This search looks among 12 crystals of space group I-4m2 for one with an effective electron mass of 0.474 mₑ, within 0.060 mₑ. Candidates are calculated one by one with PBEsol in VASP. For each candidate, earlier calculations provide the minimum direct gap. These values are given in the table.

| candidate | minimum direct gap (eV) |
|---|---|
| LiLaNb2O7 | 1.810 |
| HfSi2GeO8 | 1.613 |
| Zn5Te3Se2 | 0.963 |
| ZnCd2Se3 | 0.616 |
| B3PN2 | 1.458 |
| HfSi2SnO8 | 2.871 |
| Mg3Hg2Te5 | 0.674 |
| YTaSi2O8 | 3.624 |
| Mg2Zn2CdTe5 | 1.333 |
| HfSi2PbO8 | 1.360 |
| ScTaSi2O8 | 3.938 |
| Al3Ga2As4N | 0.398 |

We choose candidates using a trend in earlier results for crystals of space group I-4m2. In these, the effective electron mass is mostly larger when the minimum direct gap is larger.

The first candidate is ZnCd2Se3. Its effective electron mass comes out at 0.061 mₑ. This is under the target. Next is HfSi2PbO8, with a larger minimum direct gap of 1.360 eV. The result is 0.347 mₑ. A straight line through the last two points suggests a minimum direct gap of about 1.690 eV. The candidate left that comes nearest is HfSi2GeO8, with 1.613 eV. It gives 0.379 mₑ. Too low. A crystal with a larger minimum direct gap is next. LiLaNb2O7 has 1.810 eV and gives 0.495 mₑ. This crystal is the one we looked for. The search ends here.